Using Quantum ESPRESSO 7.5 with PBEsol, the formation energy is calculated for one candidate at a time, to find which of 10 crystals of three elements has a value of -0.61 eV/atom, within 0.10 eV/atom. For each candidate, the mean nearest-neighbour distance has been calculated before, and the values are given in the table below.

| candidate | mean nearest-neighbour distance (Å) |
|---|---|
| GeSnSe2 (P4/mmm) | 2.883 |
| CuAgAu2 (Heusler) | 2.727 |
| BaHF (half-Heusler) | 2.680 |
| TiSi3O8 (Immm) | 1.787 |
| BaCuP (P6_3/mmc) | 2.688 |
| GePb4C (P3m1) | 2.597 |
| Ti2TaAl3 (Pmmm) | 2.788 |
| Sc2HfO5 (Cmc2_1) | 2.027 |
| TiNbC (R3m) | 2.118 |
| BaSiO3 (cubic perovskite) | 2.051 |

The choice of candidates was guided by a trend seen in earlier results for crystals of three elements: those with a larger mean nearest-neighbour distance mostly have a higher formation energy.

For the first candidate, GeSnSe2, the calculated formation energy is -0.30 eV/atom. The result lies above the target, so Ti2TaAl3 is tried next, as its mean nearest-neighbour distance is smaller (2.788 Å). It gives -0.36 eV/atom. Since the result is above the target, a crystal with a smaller mean nearest-neighbour distance is chosen next. This is CuAgAu2, whose mean nearest-neighbour distance is 2.727 Å, and it gives 0.02 eV/atom. The result for CuAgAu2 does not follow the rule of thumb and lies further from the target. This means that other things besides the mean nearest-neighbour distance play a part, and the search goes on. Since the result is above the target, a crystal with a smaller mean nearest-neighbour distance is chosen next. This is GePb4C, whose mean nearest-neighbour distance is 2.597 Å, and it gives 0.56 eV/atom. Against the rule of thumb, GePb4C gives a value further from the target. So the mean nearest-neighbour distance is only a rough guide, and more candidates are tried. Since the result is above the target, a crystal with a smaller mean nearest-neighbour distance is chosen next. This is TiNbC, whose mean nearest-neighbour distance is 2.118 Å, and it gives -0.61 eV/atom. This is within the tolerance of the target, so this crystal is the one that was looked for.